## Which thickness of a film with (11-20) faces gives Ga2SbAs (R3m) the wanted mean nearest-neighbour distance

The question was at which thickness of a film with (11-20) faces the mean nearest-neighbour distance of Ga2SbAs (R3m) reached 2.4929 Å, within 0.0005 Å. We answered it with PET-MAD-S 1.6 calculations in UPET 0.3.1. The answer had to come from runs at 4.2, 6.2, 8.3 and 10.4 Å. Those were the only settings allowed.

First we tried 6.2 Å. That gave 2.4915 Å.

The result fell short. We needed a second point, so we ran at 8.3 Å. The value was 2.4928 Å. That fell within the tolerance. No further run was needed.